Selection of crystals of three elements by longitudinal speed of sound

The search looked for a longitudinal speed of sound of 4.5 km/s, within 0.1 km/s, among 15 crystals of three elements. Each candidate was calculated in turn in MACE 0.3.16 at the MACE-MPA-0 level.

The mean atomic mass was already known for each candidate and is listed below.

```json
[
  {"candidate": "Mn3Al5Ag2 (P4/mmm)", "mean atomic mass (u)": 51.55},
  {"candidate": "Fe2Ni3Pt3 (P4mm)", "mean atomic mass (u)": 109.13},
  {"candidate": "Pt4SbAs7 (R3)", "mean atomic mass (u)": 118.88},
  {"candidate": "Al2CoRh (Imm2)", "mean atomic mass (u)": 53.95},
  {"candidate": "Fe2CoNi9 (Cmmm)", "mean atomic mass (u)": 58.24},
  {"candidate": "LuTaO4 (P1)", "mean atomic mass (u)": 69.99},
  {"candidate": "HfTiN2 (P4/nmm)", "mean atomic mass (u)": 63.59},
  {"candidate": "MgZnO2 (P-4m2)", "mean atomic mass (u)": 30.42},
  {"candidate": "Ni2CuSn (Pmm2)", "mean atomic mass (u)": 74.91},
  {"candidate": "BaSr2O3 (Cmcm)", "mean atomic mass (u)": 60.09},
  {"candidate": "NiIrW2 (Pmm2)", "mean atomic mass (u)": 154.65},
  {"candidate": "CsGeBr3 (cubic perovskite)", "mean atomic mass (u)": 89.05},
  {"candidate": "Fe3CoNi8 (C2/m)", "mean atomic mass (u)": 58.00},
  {"candidate": "Al4InSb5 (R3m)", "mean atomic mass (u)": 83.15},
  {"candidate": "InPbSe2 (P4/mmm)", "mean atomic mass (u)": 119.99}
]
```

Earlier results for crystals of three elements showed that those with a higher mean atomic mass mostly had a lower longitudinal speed of sound, and this guided the choice of candidates. The search began with Fe2CoNi9, which gave 6.4 km/s. Since the value exceeded the target, the next candidate was Fe2Ni3Pt3, with a higher mean atomic mass of 109.13 u. Its result was 5.1 km/s. The straight line through the last two points reached the target at a mean atomic mass near 132.62 u. The next candidate was therefore InPbSe2, whose mean atomic mass is 119.99 u. It gave 3.2 km/s. Drawing a straight line through the previous two results pointed to a mean atomic mass of about 112.56 u. Among those left, Pt4SbAs7 (118.88 u) was closest. Its result was 4.5 km/s. The search ended here, since this was the crystal that had been sought.